Which of 15 crystals that contain molybdenum has a formation energy of 0.4006 eV/atom, within 0.1000 eV/atom? The formation energy is calculated with PBE in SIESTA, one candidate at a time. Earlier calculations give the volume per atom of each candidate, as listed below.

```
candidate,structure,volume per atom (Å³)
CaMoPb2O6,Fm-3m,14.559
HfWMoC2,R3m,12.787
HfMoO4,Pc,11.192
VMoC2,P-3m1,10.012
IrMo,WC type,15.008
Ta2V3Mo3,Pmm2,15.599
Nb2WMoO8,Pmmm,11.649
CuMo3,R-3m,15.288
MoSnO5,Amm2,14.742
MnMo3,R-3m,14.858
Hf3Mo3CN5,P2/m,11.198
Nb2Co3Mo3,Amm2,14.579
TiMoC,P3m1,12.670
TaNbMoSi6,P222_1,14.345
Ir2WMoO8,Pmmm,11.212
```

Earlier results for crystals that contain molybdenum show that those with a larger volume per atom mostly have a higher formation energy, and this guides the choice.

1. First up is MnMo3, with a result of 0.1067 eV/atom.
2. That lies below the target. Choosing a larger volume per atom leads to CuMo3, at 15.288 Å³, which gives 0.3996 eV/atom.

Its result matches the target of 0.4006 eV/atom within the tolerance, and the search stops after two runs.